### Picking one of the crystals of three elements by its shear modulus

Using PET-OMat-S in UPET 0.3.1, I went through 12 crystals of three elements one at a time to find one with a shear modulus of 140 GPa, allowing 7 GPa. The mean nearest-neighbour distance of each candidate was already known from earlier calculations:

| candidate | structure | mean nearest-neighbour distance (Å) |
|---|---|---|
| Al4AsP3 | Amm2 | 2.40 |
| SiSnC8 | P1 | 1.65 |
| InNi2Sb | Pmn2_1 | 2.57 |
| AlGa4Sb5 | Imm2 | 2.69 |
| Ta2Ni5Pd5 | Pmmm | 2.64 |
| HfSi5N8 | R-3m | 1.85 |
| RuMoSi | half-Heusler | 2.51 |
| HgPSe2 | R-3m | 2.74 |
| Hg5Te2S3 | I-4m2 | 2.69 |
| YSc2N3 | Pmmm | 2.30 |
| Al3NiPd | P3m1 | 2.49 |
| B4AsP3 | I-42m | 1.98 |

Among crystals of three elements, earlier results showed mean nearest-neighbour distance and shear modulus mostly moving in opposite directions: a larger mean nearest-neighbour distance usually meant a lower shear modulus. This guided the choice.

1. The search began with InNi2Sb, for which I got 30 GPa.
2. That was too low, so I took a crystal with a smaller mean nearest-neighbour distance next: B4AsP3, with a mean nearest-neighbour distance of 1.98 Å. It gave 140 GPa.

The result was within the tolerance, so the search among the crystals ended here after two runs.